The task was to find the strain along [010] under uniaxial stress at which the transverse strain of Si8GeC7 (Pm) reached -0.120 %, within 0.030 %. This was determined with PBEsol calculations in VASP. Runs were restricted to -1.5, -0.75, +0.75 and +1.5 %.

The search started at +1.5 %, which gave -0.273 %. Because a crystal that is stretched in one direction usually shrinks across it, and because the value so far was too low, the search continued with +0.75 %. This run gave -0.131 %. That value lay within the tolerance, and the search was closed.